The band gap of crystals that contain cadmium: locating a target value

This example searches among 15 crystals that contain cadmium. The goal is a band gap of 1.90 eV, within 0.08 eV. Each run calculates one candidate with RPBE in GPAW 26.7.0. The structures used here come from an earlier relaxation with PBEsol.

The table lists the known mean atomic mass of each candidate.

```
candidate       structure  mean atomic mass (u)
MgCd4O5               I-4                    55
CdSnSb2               R3m                   119
CdS           zinc blende                    72
CdAgPO4              Cmcm                    45
CdTe               P6_422                   120
Cd4HgTe5              I-4                   129
ZnCdHg4Te6             Cm                   145
Cd2Hg2Te2SeS         Pmm2                   124
MgCdSeS              P3m1                    62
Cd2SiGeO6             R-3                    42
MgCd2O3              P3m1                    50
Cd3TeO6            P2_1/c                    56
CdSe             wurtzite                    96
Zn2Cd2SeS3             Cm                    66
Cd2Hg2SeS3             Cm                   100
```

Earlier results for crystals that contain cadmium show that those with a higher mean atomic mass mostly have a smaller band gap. We use this to choose the next candidate. The first candidate is CdAgPO4. Its band gap comes out as 1.14 eV. We are too low. A crystal with a lower mean atomic mass should help. Cd2SiGeO6 has 42 u and gives 1.96 eV. This is the crystal sought. We found it after two runs.